**GeTe (R3m): finding the right pressure for a target mean nearest-neighbour distance**

So for GeTe (R3m), we're looking for the pressure where the mean nearest-neighbour distance comes out at 2.851 Å, within 0.001 Å. The runs are PBE, done in VASP. We can't pick any setting we like. We can run at 0, 1, 2 and 4 GPa, and only there.

We start at 4 GPa. That gives 2.828 Å. Right now we are too low. Here is the physics: pressure usually brings the atoms closer together. That points to 2 GPa. The result is 2.839 Å. The straight line through the last two results reaches the target near -0.2 GPa. So next is 0 GPa, the closest we have. That gives 2.851 Å. That is within the tolerance. We stop here.